The minimum direct gap of 13 crystals that contain gallium is to be calculated with GLLB-SC in GPAW, one candidate at a time, until one meets 1.820 eV within 0.100 eV. The crystal structures used here had been relaxed beforehand with a different method, r2SCAN. The mean atomic mass is already known for every candidate and is listed in the table below.

| candidate | structure | mean atomic mass (u) |
|---|---|---|
| GaN | P4_2/mnm | 42 |
| Al3GaSb4 | P-43m | 80 |
| Ga2O3 | Pbcn | 37 |
| AlGa3P4 | P3m1 | 45 |
| Ga2BP3 | Imm2 | 41 |
| Al2GaN3 | C222 | 28 |
| RbHf2GaO6 | P4/mmm | 61 |
| Al2GaInO6 | R3 | 33 |
| Al2Ga3As5 | Imm2 | 64 |
| ZnGa2S4 | I-42m | 48 |
| GaAlN2 | I-42d | 31 |
| Ga3InN4 | P6_3mc | 48 |
| Ga3AlAs4 | P-43m | 67 |

Among crystals that contain gallium, a higher mean atomic mass has mostly gone with a smaller minimum direct gap in earlier results, which helped direct the search.

1. We begin with Al2GaInO6, which gives 5.853 eV.
2. With the result too high, the search moves to Ga3AlAs4, whose mean atomic mass of 67 u is higher, and obtains 1.470 eV.
3. A straight line through the last two results puts the target at a mean atomic mass of about 64 u. Of the remaining candidates, Al2Ga3As5 comes closest (64 u), and it gives 1.821 eV.

Since this result lies within the tolerance, the crystal is the one sought, and no further candidates were needed.